Matching a wanted substitution energy among tin-doped crystals

The search covers 11 tin-doped crystals. The goal is a substitution energy of 0.509 eV, within 0.100 eV. One by one, candidates get a PBE+D3(BJ) calculation in VASP. For each candidate, the distance to the site's neighbours comes from earlier calculations. They are listed here.

```
candidate    crystal structure                      defect  mean distance to neighbours (Å)
TiBr3                 P6_3/mcm  Sn-doped, cell of 24 atoms                            2.902
ZrSe2                CdI2 type  Sn-doped, cell of 27 atoms                            2.739
Bi4Se3                    R-3m  Sn-doped, cell of 28 atoms                            2.988
ZrHf2TaSe8                P2/m  Sn-doped, cell of 24 atoms                            2.716
Bi2Sb2Te3S3                R3m  Sn-doped, cell of 30 atoms                            2.823
Bi5SbSe6                  P3m1  Sn-doped, cell of 36 atoms                            2.987
MoSeS                     C2/m  Sn-doped, cell of 24 atoms                            2.600
NbSbS4                   P-6m2  Sn-doped, cell of 24 atoms                            2.656
GaTe                  P6_3/mmc  Sn-doped, cell of 32 atoms                            2.817
Hf3Se5S                   P3m1  Sn-doped, cell of 36 atoms                            2.670
TiMoTe2S2                 P3m1  Sn-doped, cell of 24 atoms                            2.533
```

Earlier results for tin-doped crystals show a pattern. Those with a larger distance to the site's neighbours mostly have a lower substitution energy. This guides the choice of the next candidate. Sn-doped TiBr3 comes first. It gives 2.045 eV. That is too high. So the next crystal should have a larger distance to the site's neighbours. We pick Sn-doped Bi4Se3, with 2.988 Å. It gives −0.184 eV. A straight line through the last two results puts the target at a distance to the site's neighbours of about 2.961 Å. Of the crystals left, Sn-doped Bi5SbSe6 comes closest, at 2.987 Å. It gives −0.154 eV. So the search comes up empty. The wanted distance to the site's neighbours should sit between 2.902 Å and 2.987 Å. That follows from the results so far and from the rule that guided the search. But none of the remaining candidates lies in that range. The closest was Sn-doped Bi5SbSe6, with −0.154 eV.